Which of 10 crystals that contain carbon has a mean nearest-neighbour distance of 2.1008 Å, within 0.0200 Å? We calculate the mean nearest-neighbour distance with SevenNet-l3i5 in SevenNet, one candidate at a time.

Known in advance: the mean atomic mass of each candidate. Here it is:

| candidate | structure | mean atomic mass (u) |
|---|---|---|
| CrMoC | P3m1 | 53 |
| CrMoC2 | R-3m | 43 |
| Hf2AlC3 | P-3m1 | 70 |
| WSiC2 | P6_3mc | 59 |
| Si4SnC5 | R3m | 29 |
| Hf4AlGeC2 | P-6m2 | 105 |
| TiTaNbC3 | P-3m1 | 60 |
| HfNbC2 | P-3m1 | 74 |
| ScTaInC | P-6m2 | 88 |
| TiTaC2 | P-6m2 | 63 |

Among crystals that contain carbon, earlier results link mean atomic mass and mean nearest-neighbour distance: those with a higher mean atomic mass mostly have a larger mean nearest-neighbour distance. This helps us pick.

We calculate HfNbC2 first. It gives 2.3196 Å. Since the result is too high, we choose a crystal with a lower mean atomic mass. This is CrMoC, at 53 u. Its result is 2.0366 Å. A straight line through the last two results puts the target at a mean atomic mass of about 58 u. Of the remaining candidates, WSiC2 comes nearest (59 u). It gives 1.9151 Å. This is further from the target, not closer. So mean atomic mass does not explain everything. The search continues after WSiC2. Since the result is too low, we choose a crystal with a higher mean atomic mass. This is Hf2AlC3, at 70 u. Its result is 2.2653 Å. From a straight line through the two most recent points, a mean atomic mass of about 65 u is expected to meet the target. Among those left, TiTaC2 (63 u) is nearest, and its result is 2.1159 Å. So this is the crystal we were looking for.